## The lattice parameter a of Cd2Sn2Sb3P (C2) as a function of share of Cd replaced by Bi, with a search for a target value

I look for the share of Cd replaced by Bi at which the lattice parameter a of Cd2Sn2Sb3P (C2) comes to 14.1011 Å, within 0.0100 Å, using SevenNet-0 in SevenNet 0.13.0. I can give results for 0, 8.33, 12.5 and 25 % only, since these are the settings at which runs are possible.

I start at 0 %, which gives 13.9848 Å.

The first run uses the setting at one end of the range and gives a value that is too low. Only settings on one side remain, so 12.5 % comes next. It gives 14.1010 Å.

It meets the target of 14.1011 Å within the tolerance, so I made no further runs.